## Search among films with (110) faces for a target ionisation energy

Which of 12 films with (110) faces has an ionisation energy of 7.98 eV, within 0.20 eV? To answer this, I calculated the ionisation energy of one candidate after another with PBE+D3(BJ) in CP2K. The crystal structures had been relaxed with PBE before these calculations.

From earlier calculations, I have the following values of band gap for the candidates.

```
candidate,crystal structure,film,band gap (eV)
Na6Ca2HgO6(110),–,"7 Å, Ca at the surface",0.70
CsKSnCl6(110),F-43m,7.4 Å,2.71
SiO2(110),I-4,18.8 Å,3.76
CsH(110),CsCl type,10.9 Å,2.21
Cs2PbCl6(110),Fm-3m,7.7 Å,1.75
InP(110),zinc blende,6.3 Å,0.73
Ba2S3(110),I4_1md,8.6 Å,2.14
Na6HgPb2O6(110),–,"7 Å, Pb at the surface",1.40
Al3PN2(110),Cmc2_1,15.1 Å,2.37
GaSb(110),zinc blende,8.8 Å,0.52
AgGaS2(110),I-42d,8.2 Å,1.61
Li5Zn7In2P7(110),–,"14 Å, In at the surface",0.85
```

For films with (110) faces, earlier calculations show that the ionisation energy mostly rises with the band gap: a larger band gap usually comes with a higher ionisation energy. This guided my choice.

1. The first candidate is Na6Ca2HgO6(110), whose ionisation energy comes out as 2.38 eV.
2. Since the result falls short of the target, the next candidate has a larger band gap. I took SiO2(110) (3.76 eV) and obtained 8.12 eV.

With this result, the crystal meets the target value 7.98 eV, and no further candidates were needed.